Which biaxial strain in the (100) plane gives SrC2 (I4/mmm) a volume per atom of 18.58 Å³, to within 0.03 Å³? This is determined by calculations with PBEsol in VASP. The choice of setting is restricted to -0.5, 0, +0.5 and +1 %.

The first run, at +0.5 %, gives 18.65 Å³. Because stretching a crystal usually gives it more volume, a value that is too high calls for a move toward -0.5 %. That run gives 18.38 Å³. The target is bracketed by -0.5 % and +0.5 %. Running at 0 %, in between, gives 18.52 Å³. Between the neighbouring settings 0 % and +0.5 % the result passes through 18.58 Å³, yet neither is within tolerance. The nearer of the two is 0 %, giving 18.52 Å³. The linear estimate for the target is about +0.23 %.